The goal is a density of 3.343 g/cm³, within 0.500 g/cm³. There are 12 crystals of space group Pmmn to choose from, and each is calculated with PBEsol in VASP only when needed. Known in advance is the mean atomic mass of each candidate, as listed here:

| candidate | mean atomic mass (u) |
|---|---|
| AgPt | 151.48 |
| CuPt | 129.31 |
| Na4SeS | 33.83 |
| Mg2Zn2OF6 | 28.12 |
| Ti2NbN3 | 38.44 |
| NbVNi4 | 63.10 |
| NaV2O5 | 25.61 |
| NiPdSi2 | 55.32 |
| TiW | 115.85 |
| HfMoN2 | 75.61 |
| NaIn | 68.91 |
| InAu2Sb | 157.63 |

In earlier results for crystals of space group Pmmn, crystals with a higher mean atomic mass mostly show a higher density. That is the rule used here to select candidates.

Starting with AgPt, the result is 16.009 g/cm³. That is too high, so the next candidate should have a lower mean atomic mass: NaV2O5, with 25.61 u. It gives 3.476 g/cm³. This crystal matches the target of 3.343 g/cm³ within the tolerance, so it is the one we were looking for.